For NbSi2BiO8 (I-4m2), the strain along [001] under uniaxial stress is sought at which the band gap equals 0.85 eV to within 0.01 eV. The runs are done with PBEsol in CP2K 2026.2. The available settings are limited to 0, +0.75, +1.5 and +2.25 %.

A first calculation at 0 % yields 1.01 eV. With the extreme setting, the first result was too high. The search therefore continued on the one remaining side with +1.5 %, which gave 0.89 eV.

A straight line through the last two runs reaches the target at about +2.00 %. The nearest available setting, +2.25 %, gives 0.83 eV. Settings +1.5 % and +2.25 % are next to each other and their results enclose the target of 0.85 eV. Neither is close enough. The closer of the two is +2.25 %, at 0.83 eV. On a straight line between them, the target lies near +2.00 %.